A wanted mean nearest-neighbour distance for LuAl2BiO6 (Fm-3m) by adjusting the pressure

Sought: the pressure that brings the mean nearest-neighbour distance of LuAl2BiO6 (Fm-3m) to 1.989 Å, within 0.001 Å. Each run uses PBE+D3(BJ) in Quantum ESPRESSO 7.5. The choice is limited to 0, 3, 6 and 9 GPa, since calculations are possible at these settings and at no others.

Starting at 0 GPa, the result is 2.007 Å. It is known that pressure usually brings the atoms closer together. Because the current value is too high, the next run used 3 GPa and obtained 1.998 Å.

A straight line through the last two runs reaches the target at about 6.0 GPa. The nearest available setting, 6 GPa, gives 1.989 Å. This is within the tolerance. The search is complete after three runs.

Taken together, the runs form the sequence shown in the table below, from first to last.

| pressure (GPa) | mean nearest-neighbour distance (Å) |
|---|---|
| 0 | 2.007 |
| 3 | 1.998 |
| 6 | 1.989 |